## Determination of the volume per atom required for a given pressure of HgTe (rock salt)

For HgTe (rock salt), the volume per atom is sought at which the pressure equals -4.5 GPa within a tolerance of 0.4 GPa. The calculations use HSE06 in VASP. At settings other than 27.555, 28.19, 30.228, 30.871, 32.157 and 34.087 Å³, no runs could be done.

The first run, at 27.555 Å³, gives 2.3 GPa. It is known that a smaller volume means a higher pressure. With the current value too high, the search therefore moves to 30.228 Å³, where the result is -2.4 GPa. By a linear estimate based on the last two runs, the target lies at about 31.42 Å³. The next run is therefore at 30.871 Å³, with the result -3.1 GPa. A straight line fitted through the two latest points meets the target near 32.16 Å³. The closest setting available, 32.157 Å³, yields -4.4 GPa. Since this value satisfies the tolerance, the search terminates after four runs.